There are 12 crystals that contain calcium to choose from. The aim is a maximum zone-centre phonon frequency without LO shift of 525.6 cm⁻¹, within 30.0 cm⁻¹. Candidates are calculated one after the other with MACE-MPA-0 in MACE.

The bulk modulus of each candidate is known from earlier calculations. The values are listed below.

| candidate | structure | bulk modulus (GPa) |
|---|---|---|
| Ca8ZnCdO10 | R-3m | 110.8 |
| CaNbSO2 | P4/mmm | 139.8 |
| Ca2Zn3O5 | R3m | 93.5 |
| BaCa2Bi2 | Cmc2_1 | 28.1 |
| SrCaZr2O6 | Fm-3m | 159.2 |
| Ba4CaSn5O15 | P4/mmm | 136.6 |
| CaPbC2O6 | R-3 | 65.0 |
| CaZnAl8Co2 | Cmmm | 78.8 |
| CaPt3O6 | Cmmm | 166.8 |
| CaIn3 | Cu3Au type | 30.1 |
| CaMgTi2P4 | P4/mmm | 82.3 |
| CaTiCd4Sb4 | P2/m | 42.9 |

The choice is guided by a trend. For crystals that contain calcium, those with a higher bulk modulus mostly show a higher maximum zone-centre phonon frequency without LO shift.

The first candidate is BaCa2Bi2. Its maximum zone-centre phonon frequency without LO shift comes out as 185.9 cm⁻¹.

This is too low. The next candidate should have a higher bulk modulus. We take CaMgTi2P4, with a bulk modulus of 82.3 GPa. It gives 422.0 cm⁻¹.

A straight line through the two latest results suggests a bulk modulus of about 106.1 GPa. Since Ca8ZnCdO10 lies nearest, at 110.8 GPa, it is calculated next. The value is 516.8 cm⁻¹.

The result matches the target of 525.6 cm⁻¹. This crystal is the one sought.